Screening of crystals of space group R-3m that contain antimony for elastic constant C33

The objective is to find, among 11 crystals of space group R-3m that contain antimony, a crystal whose elastic constant C33 is 322.2 GPa within 10.0 GPa. Each candidate is calculated separately with MACE-MPA-0 in MACE 0.3.16. The following table summarises the mean nearest-neighbour distance of the candidates, taken from earlier calculations.

```
candidate	mean nearest-neighbour distance (Å)
InFe2Co4Sb	2.5490
MgGa2Sb2	2.7187
InFeCo4NiSb	2.5305
Zn2SbBr	2.8099
Rb5AuSb2	3.3405
In2SbP	2.8555
Cd2SbI	3.0584
Li4GaIn2Sb	2.8622
Ta3Sb2	2.8498
Fe2Co4SiSb	2.3724
Mg2SbBr	2.9122
```

Among crystals of space group R-3m that contain antimony, a larger mean nearest-neighbour distance has in earlier results mostly gone with a lower elastic constant C33. The choice of candidates is guided accordingly.

The initial candidate is Cd2SbI, which gives 49.2 GPa. With the result too low, a candidate with a smaller mean nearest-neighbour distance is selected, namely InFeCo4NiSb at 2.5305 Å. It yields 322.9 GPa. The crystal sought has thus been found after two runs.